The minimum direct gap is to be calculated, candidate by candidate, for 12 crystals that contain gallium until one matches 0.74 eV within 0.04 eV. All runs use LDA in Elk 10.4.9. Prior relaxation of the structures used PBE+D3(BJ).

Each candidate's mean atomic mass, known in advance, is given in the table.

```
candidate         mean atomic mass (u)
GaInS2 (P-3m1)                      62
Ga4Se3S (P3m1)                      68
GaIn3Se3S (P3m1)                    85
Ga2SeS (P-6m2)                      63
GaInSe2 (P-6m2)                     86
GaBPN (P-6m2)                       31
AlGaSeS (P3m1)                      52
GaSe (P-6m2)                        74
Ga4SeS3 (P3m1)                      57
GaInSe2 (P-3m1)                     86
GaSe (P6_3/mmc)                     74
Ga3InSeS3 (P3m1)                    62
```

Guided by earlier results for crystals that contain gallium, in which the minimum direct gap is mostly smaller where the mean atomic mass is higher, the search proceeds accordingly.

1. Starting with GaSe (P6_3/mmc), we obtain a minimum direct gap of 0.62 eV.
2. The value is too low. Next comes Ga2SeS, with a lower mean atomic mass of 63 u, giving 0.79 eV.
3. The last two results, joined by a straight line, point to a mean atomic mass of roughly 66 u. Ga4Se3S, with 68 u, is nearest among those left and returns 0.74 eV.

This crystal meets the target of 0.74 eV within the tolerance, so the search stops here.